# A search over the pressure for a chosen mean nearest-neighbour distance of CrW3O12 (Cm)

This search aims to find the pressure at which CrW3O12 (Cm) attains a mean nearest-neighbour distance of 1.791 Å, to within 0.002 Å, using PET-OMat-S calculations in UPET 0.3.1. Because the runs could be performed only at 0, 10, 15 and 20 GPa, the search for the wanted value is restricted to these settings.

We begin at 0 GPa, which yields 1.817 Å. The value so far was too high. Because pressure usually brings the atoms closer together, the next run used 15 GPa, which gave 1.792 Å. This meets the target of 1.791 Å within the tolerance, and the search stops.